**Finding the biaxial strain in the (001) plane that gives BaTiO3 (Amm2) a chosen effective electron mass**

The aim is to find the biaxial strain in the (001) plane at which BaTiO3 (Amm2) has an effective electron mass of 0.747 mₑ, within 0.010 mₑ. The runs use LDA in SIESTA 5.4.2. Before the calculations, all structures were relaxed with PBEsol. Runs can be made at -2.4, -1.2, 0, +1.2 and +2.4 % only.

The first run is made at 0 %. The result is 0.690 mₑ.

The value is too low. With only one run, the direction is unclear. A run at -1.2 % gives 0.652 mₑ.

The value moved away from the target. So +1.2 %, in the other direction, is tried next. It gives 0.745 mₑ.

The value is within the tolerance of the target, so the search stopped.

The table below lists all runs described above, in the order in which they were made.

| strain (%) | electron mass (mₑ) |
|---|---|
| 0 | 0.690 |
| -1.2 | 0.652 |
| 1.2 | 0.745 |